### Selecting one of the crystals of space group P4/mmm by its density

Which of 11 crystals of space group P4/mmm has a density of 6.93 g/cm³, within 0.20 g/cm³? The density is calculated for one candidate at a time with PBE in SIESTA 5.4.2.

The mean atomic mass of each candidate is already known and is listed below.

```
candidate,mean atomic mass (u)
HfTiN2,64
TaNbCN,75
ScNbGa2,69
CaNb2PbO6,53
BaSrHf2O6,68
Sr2NbAlO6,39
NbSn2BiO6,64
Sc2CN,29
NbSnPb2O6,72
MgCuPb2O4,71
CoIr,126
```

For crystals of space group P4/mmm, earlier results suggest that the mean atomic mass and the density mostly rise together. Candidates with a higher mean atomic mass are therefore expected to have a higher density. Candidate 1 is TaNbCN, giving 11.29 g/cm³. The value is too high. We move to a lower mean atomic mass and take Sr2NbAlO6 (39 u), which gives 5.28 g/cm³. A straight line through the last two results puts the target at a mean atomic mass of about 49 u. Of the remaining candidates, CaNb2PbO6 comes nearest (53 u), and it gives 6.57 g/cm³. Since the value is too low, the next crystal should have a higher mean atomic mass. The choice is NbSn2BiO6, at 64 u, and it yields 6.79 g/cm³. This crystal is the one that was looked for, so the search ends here.